# Finding the thickness of a film with (100) faces at which ZrSi (Pnma) reaches a given density of states near the Fermi level

Using CP2K and optB88-vdW, we sought the thickness of a film with (100) faces at which the density of states near the Fermi level of ZrSi (Pnma) comes to 0.600 states/eV per atom, with a tolerance of 0.004 states/eV per atom. No setting other than 3.5, 6.9, 10.4 and 13.9 Å can be run.

The first run, at 3.5 Å, gives 0.922 states/eV per atom. Since the first run was already at an end of the range and came out too high, all remaining settings lie on one side. 10.4 Å is next and gives 0.592 states/eV per atom. As the target falls between the results for 3.5 Å and 10.4 Å, the run at 6.9 Å is next, with 0.603 states/eV per atom. That is within tolerance, so no further run is needed. The search took three runs.